I search for the strain along [1-100] under uniaxial stress that gives NbN (NiAs type) a maximum zone-centre phonon frequency without LO shift of 692.8 cm⁻¹ (tolerance 0.6 cm⁻¹), calculating with HSE06 in the unnamed plane-wave code. Runs are possible at -1.5, -0.75, 0, +0.75 and +1.5 % only, so I have to work with those points.

At +1.5 % the first run gives 687.7 cm⁻¹. My first run was at one end of the range of settings, and its value came out too low. That leaves only settings on one side, so I ran 0 % next. It gives 693.1 cm⁻¹.

This is close enough to 692.8 cm⁻¹, and the search ends. Interpolated between the runs, the value would be exactly 692.8 cm⁻¹ at roughly +0.083 %.